### Target density within a set of crystals of space group Cmmm

The aim is to find which of 12 crystals of space group Cmmm has a density of 14.85 g/cm³, to within 0.40 g/cm³. The density is calculated for one candidate at a time with HSE06 in the unnamed plane-wave code. For each candidate, the mean atomic mass is available in advance, as follows.

| candidate | mean atomic mass (u) |
|---|---|
| BaNi3O4 | 47.18 |
| Al3Pt5 | 132.04 |
| ZrTaCo4Si4 | 62.02 |
| VMoGe4 | 72.90 |
| IrRuO4 | 59.55 |
| TiTaMo4 | 102.10 |
| SrZn2O3 | 44.40 |
| TaRu | 141.01 |
| HfSnO4 | 60.20 |
| GaAlN2 | 31.18 |
| AlWSe2S2 | 72.15 |
| Hf2NbN | 115.97 |

Among crystals of space group Cmmm, a higher mean atomic mass has mostly gone with a higher density in earlier results. This trend is used to choose which candidate to try.

Starting with AlWSe2S2 gives a density of 5.83 g/cm³. This is too low, so a crystal with a higher mean atomic mass comes next: Al3Pt5, whose mean atomic mass is 132.04 u. It gives 15.14 g/cm³. This meets the target of 14.85 g/cm³ to within tolerance, and the search among the crystals ends.